Identification of a crystal with a specified maximum zone-centre phonon frequency without LO shift among crystals that contain yttrium

The aim is to identify, among 8 crystals that contain yttrium, one with a maximum zone-centre phonon frequency without LO shift of 344.27 cm⁻¹ within 10.00 cm⁻¹. The candidates are calculated one after the other with PET-OMat-S in UPET. From earlier calculations, the volume per atom is known for each of the candidates. The table below gives these values.

```
candidate          volume per atom (Å³)
YScInN3 (Imm2)                    13.13
CsYZn8 (C2/m)                     24.78
YScIn4As5N (P3m1)                 27.79
Y5GaN6 (P-6m2)                    16.50
Ca2Y2As2C (P-6m2)                 26.03
YGaIn2N4 (Cm)                     15.53
YMnSi (P4/nmm)                    18.36
Y2InN3 (P-3m1)                    14.16
```

The selection makes use of the observation, from earlier results for crystals that contain yttrium, that a larger volume per atom is mostly accompanied by a lower maximum zone-centre phonon frequency without LO shift.

The first candidate is CsYZn8, for which a maximum zone-centre phonon frequency without LO shift of 195.39 cm⁻¹ is obtained. This result is too low, so a crystal with a smaller volume per atom is taken next: YMnSi, with a volume per atom of 18.36 Å³. It gives 345.20 cm⁻¹. Since this value lies within the tolerance, the crystal is identified as the one that was sought, two runs having been made in all.